Tuning the lattice parameter c of TaNb3O8 (C2/m) by share of Nb replaced by V

At which share of Nb replaced by V does the lattice parameter c of TaNb3O8 (C2/m) come to 4.74 Å, within 0.01 Å? I settle this with PBE calculations in VASP. I can run the calculations only at the following settings: 0, 33.3, 66.7 and 100 %.

At 0 %, the first calculation yields 4.96 Å.

33.3 % is my second choice: the first run sat at one end of the available settings and returned a value that was too high, so the remaining options all lie on one side. The run with 33.3 % gives 4.82 Å.

From a straight line through the last two results, I expect the target near 52 %. At 66.7 %, the nearest setting I can use, the result is 4.74 Å.

This is within the tolerance, so I stop here.